Using MACE-MPA-0 in MACE, we look for the biaxial strain in the (110) plane that brings the density of K2La2Ti3O10 (I4/mmm) to 4.631 g/cm³, allowing a tolerance of 0.009 g/cm³. It should be kept in mind that the calculations were restricted to -0.8, 0, +0.8 and +1.6 %.

Starting at −0.8 %, the result is 4.809 g/cm³. The current value is too high, and the physics offers a clear guide here: stretching a crystal usually lowers its density. Following this, the search turns to 0 %, where the value is 4.752 g/cm³. A straight line through the last two runs reaches the target at about +1.70 %. The nearest available setting is +1.6 %, which gives 4.635 g/cm³. That result is close enough to the target, so no further runs are needed. In total the search took three runs.